Among 12 point defects in crystals that contain germanium, one with a maximum gap near the Fermi level of 0.371 eV, within 0.070 eV, was sought. Each candidate was calculated in turn with PBEsol in GPAW 26.7.0.

The table below lists the distance to the site's neighbours of each candidate, taken from earlier calculations.

```
candidate   crystal structure                                                               defect  mean distance to neighbours (Å)
SiGe                     R-3m    P-doped, −1% biaxial strain in the (0001) plane, cell of 28 atoms                            2.360
GeS2                        –                                                      12.5% In, sheet                            2.463
SiGe5C6                  P31m                                            B-doped, cell of 36 atoms                            2.002
GeO2                   rutile                                           Cl-doped, cell of 24 atoms                            2.282
Rb2GeS3                  C2/m                                                             5.56% Br                            2.818
SiGe2                    C2/m  Ga-doped, +0.5% biaxial strain in the (001) plane, cell of 36 atoms                            2.433
Ge4SnTe4Se                 Cm                                           Sb-doped, cell of 30 atoms                            2.865
Si2Ge                      Pm                                           Sb-doped, cell of 24 atoms                            2.588
GeSnO4                   Cmmm                                           Si-doped, cell of 24 atoms                            1.842
GeTe                      R3m   As-doped, +1% biaxial strain in the (0001) plane, cell of 32 atoms                            2.798
Si3Ge3N8                   C2                                           In-doped, cell of 28 atoms                            2.087
Sr2Ca2SiGe             Pmn2_1                                           Sc-doped, cell of 24 atoms                            2.830
```

The choice was guided by earlier results for point defects in crystals that contain germanium, in which a larger distance to the site's neighbours mostly went with a smaller maximum gap near the Fermi level.

The search began with B-doped SiGe5C6, which gave 2.059 eV. Since the value exceeded the target, Rb2GeS3 with 5.56% Br, with its larger distance to the site's neighbours of 2.818 Å, was taken next, giving 1.191 eV. This was too high, so a crystal with a larger distance to the site's neighbours came next: Sb-doped Ge4SnTe4Se, whose distance to the site's neighbours was 2.865 Å. It gave 0.231 eV. Being too low, the result pointed to a smaller distance to the site's neighbours. Sc-doped Sr2Ca2SiGe (2.830 Å) was calculated next and gave 0.375 eV. This crystal met the target within the tolerance, so the search ended here.